**The strain along [001] under uniaxial stress at which GaP (zinc blende) has the wanted band gap**

The question is which strain along [001] under uniaxial stress gives GaP (zinc blende) a band gap of 1.29 eV, to within 0.01 eV. I answered it with PBEsol calculations in VASP. Runs are only available at 0, +1.5, +3 and +4.5 %.

The first run, at 0 %, gives 1.45 eV. The value from the first run, at the edge of the available settings, is too high. That leaves one direction only, and +3 % gives 1.29 eV. That is within the tolerance, so the search stops here.